Using PBE in Quantum ESPRESSO, we calculate the mean nearest-neighbour distance of 11 crystals that contain manganese one by one until a value of 2.265 Å, within 0.030 Å, is found. The mean atomic mass, known beforehand for all candidates, is given in the table below.

```
candidate           mean atomic mass (u)
MnSi (P2_13)                        41.5
MgMnSeS (Pmm2)                      47.6
Mn2SbAs (P-6m2)                     76.6
Mn3CrO8 (C2/m)                      28.7
Ba2MnHgO4 (P4/mmm)                  74.3
MnFeP2O6 (R3)                       26.9
MnFeAs (P-62m)                      61.9
Rb2MnSe2 (Ibam)                     76.8
MnNiP (P-62m)                       48.2
MnFeCo5Pt (Pmmm)                    75.1
Mn3Al (Fm-3m)                       47.9
```

For crystals that contain manganese, earlier results indicate that the mean nearest-neighbour distance is mostly larger where the mean atomic mass is higher. This trend guides the search.

1. The calculation begins with Mn2SbAs and yields 2.605 Å.
2. To lower the result, we select MnFeAs, with a lower mean atomic mass of 61.9 u. Its value is 2.430 Å.
3. From the last two results, a linear estimate suggests a mean atomic mass of about 48.0 u. Among the remaining crystals, Mn3Al (47.9 u) is closest, and its value is 2.468 Å.
4. The result for Mn3Al moved away from the target, against the rule of thumb, so the mean atomic mass is not the only factor. The search continues. Since the result exceeds the target, the next candidate has a lower mean atomic mass. This is MnSi (41.5 u), which gives 2.279 Å.

This crystal is therefore the one sought, found after four runs.